For Co2Ni2Pd (R-3m), the pressure is varied until the mean nearest-neighbour distance is 2.4233 Å within 0.0060 Å. Each run is an r2SCAN calculation in VASP. The settings open to us are limited to 0, 5, 10 and 20 GPa.

At 0 GPa the result is 2.4761 Å. Current result too high, and pressure usually brings the atoms closer together, so the search moves to 5 GPa. Result: 2.4571 Å. Following a straight line through the last two runs, about 13.9 GPa should hit the target. At 10 GPa, the nearest setting available, the result is 2.4400 Å. The step helped but fell short. Continuing to 20 GPa gives 2.4104 Å. The target of 2.4233 Å is bracketed by 10 GPa and 20 GPa, adjacent settings whose results both fall outside the tolerance. The nearer one is 20 GPa (2.4104 Å). By straight-line interpolation the target would be reached at about 15.6 GPa.